Exercise: screening crystals of two elements for a chosen mean nearest-neighbour distance

I look among 12 crystals of two elements for one with a mean nearest-neighbour distance of 2.04 Å, within 0.04 Å. Each candidate is calculated separately with rev-vdW-DF2 in CP2K. The following table gives the known mean atomic mass of every candidate.

```
candidate   structure  mean atomic mass (u)
InSe        rock salt                    97
TaAs         wurtzite                   128
ScH2         fluorite                    16
PbTe        rock salt                   167
V2O5             Pmmn                    26
HgF            I4/mmm                   110
Se3S            Im-3m                    67
Ta2Mo3           C2/m                   130
Li7Ge2           Cmmm                    22
YGa3       Cu3Au type                    75
BaSe3            C2/m                    94
RbO          P6_3/mmc                    51
```

Earlier results for crystals of two elements show that those with a higher mean atomic mass mostly have a larger mean nearest-neighbour distance. I use this to choose the next candidate.

My first calculation is for InSe, which gives 2.96 Å. I need a lower value, so I go to a crystal with a lower mean atomic mass. For ScH2, with 16 u, I get 2.06 Å. With this result I have found the crystal I was looking for.